The task: find one of 8 crystals of space group P-3m1 that contain silicon whose elastic constant C11 is 205 GPa, within 7 GPa. We calculate candidates one by one with PET-OMat-S in UPET 0.3.1. For each candidate, earlier calculations provide the formation energy. We list these values below.

| candidate | formation energy (eV/atom) |
|---|---|
| TlIr2Si2 | 0.0156 |
| Ni3PdSi2 | -0.5010 |
| YAl2SiGe | -0.4002 |
| Cr2Si | -0.1646 |
| CoNi3Si2 | -0.4727 |
| CoPt2Si6 | -0.4383 |
| YTaBe2Si2 | -0.5156 |
| ZrCo2Si6 | -0.4328 |

The choice follows a trend from earlier results for crystals of space group P-3m1 that contain silicon: a higher formation energy mostly comes with a lower elastic constant C11.

1. YAl2SiGe goes first. It gives 120 GPa.
2. Below the target. Next comes YTaBe2Si2, with a lower formation energy of -0.5156 eV/atom. It gives 305 GPa.
3. A straight line through the two latest results points to a formation energy near -0.4532 eV/atom. The remaining candidate closest to this is CoPt2Si6 (-0.4383 eV/atom). The calculation yields 203 GPa.

So this crystal is the one we want. The search ends.